This entry determines the strain along [010] under uniaxial stress at which the volume per atom of Ti3TaSi2Ge2 (Pmmm) reaches 15.975 Å³, within 0.020 Å³, using r2SCAN calculations in VASP. The data cover the settings 0, +1.5, +3 and +4.5 % and no others.

At 0 %, the starting point, the result is 15.553 Å³.

The value so far is too low. Since stretching a crystal usually gives it more volume, the next setting is +3 %, on the side this points to. It gives 15.835 Å³.

The last two runs, joined by a straight line, point to roughly +4.5 %. +4.5 % is the closest setting available and yields 15.985 Å³.

+4.5 % is the answer: it gives 15.985 Å³, close enough to 15.975 Å³, after three runs.

For reference, the runs appear here in the order in which they were made.

| strain (%) | volume per atom (Å³) |
|---|---|
| 0 | 15.553 |
| 3 | 15.835 |
| 4.5 | 15.985 |